At which share of Al replaced by In does the lattice parameter c of GaAlSb2 (R3m) reach 21.209 Å, within 0.030 Å? This was determined with LDA calculations in the unnamed code. At 0, 25, 50, 75 and 100 %, and at no other setting, runs could be performed.

Starting at 0 %, the calculation yields 21.061 Å. At the outermost setting the value already fell short of the target, which leaves settings on one side only. Of these, 50 % is run next, with a result of 21.394 Å. A straight line through the last two runs reaches the target at about 22 %. The nearest available setting is 25 %, which gives 21.226 Å. Since this is within the tolerance, no further runs are needed, and the search is complete after three runs.